Search for a target mean nearest-neighbour distance among crystals of space group R3m

The search looks among 11 crystals of space group R3m for one with a mean nearest-neighbour distance of 1.723 Å, within 0.030 Å. Candidates are calculated one by one with MACE-MPA-0 in MACE.

Below, each candidate is listed with its known mean atomic mass.

| candidate | mean atomic mass (u) |
|---|---|
| HfMoCN | 75 |
| V2MnCoAs2 | 61 |
| Ga3PO7 | 32 |
| ZrMoCN | 53 |
| GaIn4P5 | 68 |
| Hf4TeS7 | 89 |
| CdSnSeS | 86 |
| Ga7Sb3P4 | 70 |
| ScBN2 | 21 |
| Al2GaIn2As5 | 73 |
| TiMoCN | 42 |

For crystals of space group R3m, earlier results link the mean atomic mass to the mean nearest-neighbour distance: where the mean atomic mass is higher, the mean nearest-neighbour distance is mostly larger. The choice of candidates follows this.

First, GaIn4P5 is calculated: 2.528 Å. Since the value is above the target, Ga3PO7 is chosen for its lower mean atomic mass of 32 u. Its result is 1.732 Å. The search ends with this crystal, which meets the target of 1.723 Å after two runs.